Matching a target maximum zone-centre phonon frequency without LO shift within crystals of space group Immm

Which of 14 crystals of space group Immm has a maximum zone-centre phonon frequency without LO shift of 807 cm⁻¹, within 30 cm⁻¹? You calculate the maximum zone-centre phonon frequency without LO shift for one candidate at a time with PBE in VASP. The table gives the mean atomic mass, already known, for every candidate.

| candidate | mean atomic mass (u) |
|---|---|
| TiGe3O8 | 33 |
| TiSi3O8 | 22 |
| Si3SnO8 | 28 |
| Sc2AlN3 | 26 |
| KNa2Cl3 | 32 |
| NaO | 19 |
| LiC | 9 |
| MgPb2SeS2 | 97 |
| Co2Rh | 74 |
| Zr2HfN3 | 67 |
| Sc4InN5 | 36 |
| TiSn3O8 | 44 |
| Al6Co | 32 |
| TiTaSi2 | 71 |

Among crystals of space group Immm, those with a higher mean atomic mass mostly have a lower maximum zone-centre phonon frequency without LO shift in earlier results, and this guides our choice.

The search begins with Sc4InN5. The calculation yields a maximum zone-centre phonon frequency without LO shift of 606 cm⁻¹. To raise the value, you take Sc2AlN3, with a lower mean atomic mass (26 u), and obtain 611 cm⁻¹. The result lies below the target. You move to a lower mean atomic mass and pick NaO (19 u), which yields 820 cm⁻¹. That matches the target of 807 cm⁻¹, and the search ends after three runs.